# MgZnO2 (R-3m): thickness of a film with (11-20) faces required for a given electron affinity

Target: an electron affinity of 4.03 eV within 0.02 eV for MgZnO2 (R-3m). Variable: thickness of a film with (11-20) faces. Calculations: LDA, GPAW. Runs can be made only at 4.5, 5.9, 7.4 and 8.9 Å.

At 4.5 Å, the first run gives 4.26 eV. Since the first run already sat at an end of the range and came out too high, every remaining candidate lies on one side of it. Next: 7.4 Å. Result: 3.97 eV. The results at 4.5 Å and 7.4 Å lie on either side of the target. At 5.9 Å, between the two: 4.02 eV. The result lies within the tolerance around the target 4.03 eV. The search stops after three runs.

All runs described above are listed below in the order in which they were made.

```json
[
  {"thickness (Å)": 4.5, "electron affinity (eV)": 4.26},
  {"thickness (Å)": 7.4, "electron affinity (eV)": 3.97},
  {"thickness (Å)": 5.9, "electron affinity (eV)": 4.02}
]
```